# Strain along [1-100] under uniaxial stress needed for a chosen volume per atom in W2Te3Se (P3m1)

Question: at which strain along [1-100] under uniaxial stress does the volume per atom of W2Te3Se (P3m1) reach 23.61 Å³, within 0.04 Å³? We answer this with rev-vdW-DF2 calculations in VASP. The list of possible settings is fixed: -4.5, -3, -1.5 and 0 %. Runs at other settings are not possible.

The search begins at 0 %, with a result of 24.16 Å³.

The last result is too high. The relevant physics is that stretching a crystal usually gives it more volume. -1.5 % lies on the side this suggests. Its result is 23.93 Å³.

The last two runs suggest, by a straight line, a setting of about -3.6 %. The closest we can use is -3 %. It gives 23.71 Å³.

The last change helped but did not reach the target. We go further, to -4.5 %, and get 23.49 Å³.

The target of 23.61 Å³ lies between the results for -4.5 % and -3 %. These two settings are neighbours. Neither result falls within the tolerance. The nearest is -3 %, at 23.71 Å³. A linear estimate puts the matching setting at about -3.7 %.

The runs above are summed up in the next table. Rows follow the order of the runs.

| strain (%) | volume per atom (Å³) |
|---|---|
| 0 | 24.16 |
| -1.5 | 23.93 |
| -3 | 23.71 |
| -4.5 | 23.49 |